For YSc2InO6 (R32), we look for the pressure that gives a density of 5.287 g/cm³, accepting a deviation of 0.020 g/cm³. The runs are done with GPAW 26.7.0 at the PBEsol level. For this question, only the settings 0, 4, 8 and 16 GPa are open to us in the runs.

We begin with 4 GPa, which yields 5.427 g/cm³.

Known from physics: pressure raises the density. With the current value too high, the search moves to 0 GPa and obtains 5.294 g/cm³.

The target is reached within the tolerance after two runs, and the search is complete.